**Selecting a crystal from crystals that contain germanium by its effective hole mass**

Among 10 crystals that contain germanium, I look for one whose effective hole mass is 1.157 mₑ within 0.020 mₑ. Each candidate gets its own rev-vdW-DF2 calculation in VASP. From earlier calculations I already have the band gap for every candidate:

| candidate | structure | band gap (eV) |
|---|---|---|
| In2Ge2S5 | P-3m1 | 0.46 |
| GeS | Cmcm | 0.42 |
| Ge4Se3S | Cm | 0.72 |
| ScGeBi3Te7 | P3m1 | 0.68 |
| Ge3SnTe2S2 | Pm | 0.50 |
| GeO | Cmce | 1.81 |
| GeBi3SbTe7 | P3m1 | 0.32 |
| Ge3SnSe4 | P2_1/m | 0.48 |
| Ge3SnSe4 | Cc | 0.67 |
| GeSnO3 | C2/m | 0.78 |

For crystals that contain germanium, earlier results link a larger band gap to a larger effective hole mass in most cases. I pick candidates with this in mind.

For Ge3SnSe4 (P2_1/m), the first candidate, the effective hole mass comes out as 0.170 mₑ. Since this falls short, the next candidate should have a larger band gap. I choose GeO, at 1.81 eV, and get 1.167 mₑ. With this crystal the search is complete after two runs.